## Which of the crystals that contain lanthanum has the wanted maximum zone-centre phonon frequency without LO shift: work so far

Which of the 12 crystals that contain lanthanum reaches a maximum zone-centre phonon frequency without LO shift of 147 cm⁻¹, within 30 cm⁻¹? We answer this by calculating candidates one at a time with PBEsol in VASP 6.6.1.

Earlier calculations already give the bulk modulus for every candidate. These values are collected here.

```
candidate,structure,bulk modulus (GPa)
LaYTe3,P3m1,43.57
LaGa3Rh,I4mm,95.31
LaHg3,Cu3Au type,59.88
RbLaSe2,R-3m,34.65
LaClO,P4/nmm,79.88
KLaZr2O6,Pmm2,143.98
La2Hg,I4/mmm,36.97
LaVBN,P4/nmm,154.26
LaAsO4,I4_1/a,137.38
La2CdSnO6,P2_1/c,140.50
LaCeO3,P3m1,125.91
LaNi2,cubic Laves,116.95
```

Earlier results for crystals that contain lanthanum show that those with a higher bulk modulus mostly have a higher maximum zone-centre phonon frequency without LO shift. We use this to guide the choice of candidates.

A first run for LaVBN yields 1022 cm⁻¹. That is too high, so the next candidate should have a lower bulk modulus. We chose La2Hg, whose bulk modulus is 36.97 GPa, and it gives 98 cm⁻¹. From a linear estimate through the last two points, the target corresponds to a bulk modulus near 43.19 GPa. The closest candidate left is LaYTe3, at 43.57 GPa, which yields 157 cm⁻¹. This is within the tolerance, so this crystal is the one sought.